For CuAuSn2 (P-3m1), the strain along [0001] under uniaxial stress is to be found at which the density equals 10.12 g/cm³ to within 0.01 g/cm³. The question is answered by calculations with PBEsol, using VASP. No settings other than -3, -1.5, 0, +1.5 and +3 % were considered in the calculations.

A first run is made at 0 %. It gives 10.19 g/cm³.

The next run used +1.5 %, which gave 10.12 g/cm³. This setting was chosen on the side indicated by physics, since stretching a crystal usually lowers its density and the preceding value was too high.

The deviation from the target is within the tolerance. The search was therefore closed.